This entry tracks a search for the strain along [0001] under uniaxial stress that brings the minimum direct gap of Mg2ZnO3 (P-3m1) to 3.250 eV, within 0.006 eV, using WC calculations in FLEUR MaX-R8.1. The crystal structures were relaxed beforehand with PBEsol, a different method from the one used for the values here. Calculations are available only at the following settings: -1.5, -1, -0.5 and 0 %.

A first calculation at 0 % yields 3.167 eV.
The first run sat at one end of the available settings and its value came out too low. That leaves only the settings on one side, so the next run uses −0.5 %, which gives 3.200 eV.
That moved toward the target without reaching it. Going further, to −1 %, gives 3.232 eV.
A straight-line estimate through the last two runs lands at about −1.28 %. Since −1.5 % is the nearest available setting, that was run next, giving 3.263 eV.
Here the available settings are simply too coarse. The target of 3.250 eV falls between neighbouring settings −1.5 % and −1 %, and neither result is within the tolerance. Interpolating in a straight line gives about −1.29 %. The closest actual result is 3.263 eV, for −1.5 %.